Surface energy of PdTe2 (CdI2 type) as a function of thickness of a film with (10-10) faces

Target: a surface energy of 0.35 J/m² for PdTe2 (CdI2 type), within 0.01 J/m². Setting varied: thickness of a film with (10-10) faces. Method: PBE in VASP. Values are available at 7.1, 10.6, 14.2 and 17.7 Å. Other settings have no entries.

At 10.6 Å, the first run gives 0.32 J/m².

Too low. A single run gives no direction, so we try 7.1 Å. The result is 0.26 J/m².

The last step went the wrong way. The next run is at 17.7 Å, on the other side. It gives 0.38 J/m².

The target lies between the results at 10.6 Å and 17.7 Å. So the next run is at 14.2 Å, between them. It gives 0.35 J/m².

This matches the target of 0.35 J/m² within the tolerance. The search stops after four runs.

Below is the full list of runs, in the order they were made.

| thickness (Å) | surface energy (J/m²) |
|---|---|
| 10.6 | 0.32 |
| 7.1 | 0.26 |
| 17.7 | 0.38 |
| 14.2 | 0.35 |